## The maximum zone-centre phonon frequency without LO shift of Al2PN (P3m1) as a function of pressure

At what pressure does the maximum zone-centre phonon frequency without LO shift of Al2PN (P3m1) reach 679.04 cm⁻¹ within 3.00 cm⁻¹? Runs with LDA in VASP settle this. Calculations are available only at 0, 5, 10 and 15 GPa, so the answer must be chosen from these settings.

A first calculation at 0 GPa yields 654.83 cm⁻¹. The value from the first run, made at a limiting setting, falls below the target. The search therefore continues on the only side left, where 10 GPa gives 703.25 cm⁻¹. From a linear estimate based on the last two runs, the target should lie near 5.0 GPa. The run at 5 GPa, the nearest available setting, gives 680.36 cm⁻¹. This agrees with the target of 679.04 cm⁻¹ within the tolerance, so the search ends after three runs.